## A search among crystals of space group P2/m for a given bulk modulus

Among 10 crystals of space group P2/m, the target is a bulk modulus of 198 GPa to within 7 GPa. Calculations use MACE-MPA-0+D3(BJ) in MACE and treat one candidate at a time. Values of volume per atom from earlier calculations are available for all candidates and are shown in the following table.

```
candidate  volume per atom (Å³)
HfPtS4                     19.9
ZrPtS4                     20.3
ScSbTe3                    30.5
HfGeSn2O8                  11.7
LiInI2Br2                  30.3
Si3GeO8                     8.3
LiCu7O4                    12.7
BiSbTe3                    32.8
TiPtS4                     18.8
CdPbI4                     38.5
```

Earlier results for crystals of space group P2/m show that those with a larger volume per atom mostly have a lower bulk modulus. This guides the choice of candidates.

The first candidate is TiPtS4, with a bulk modulus of 40 GPa.

To bring the value up, Si3GeO8 is chosen for its smaller volume per atom of 8.3 Å³. It yields 275 GPa.

The last two results, on a straight line, place the target near a volume per atom of 11.7 Å³. We take HfGeSn2O8, the closest of the rest at 11.7 Å³, and obtain 195 GPa.

The search therefore ends: this is the crystal sought.